KZrCuS3 (Cmcm): the biaxial strain in the (100) plane required for a given minimum direct gap

Calculations with RPBE in GPAW were used to find the biaxial strain in the (100) plane at which KZrCuS3 (Cmcm) has a minimum direct gap of 0.728 eV, within 0.008 eV. Structural relaxation had been carried out beforehand with PBE. Runs can only be carried out at the following settings: -1, 0, +1 and +2 %.

The first run, at 0 %, gave 0.670 eV. Too low a value was obtained, and one run does not show which way to go. A second run at -1 % gave 0.723 eV. The tolerance is met by this value, so the search was concluded.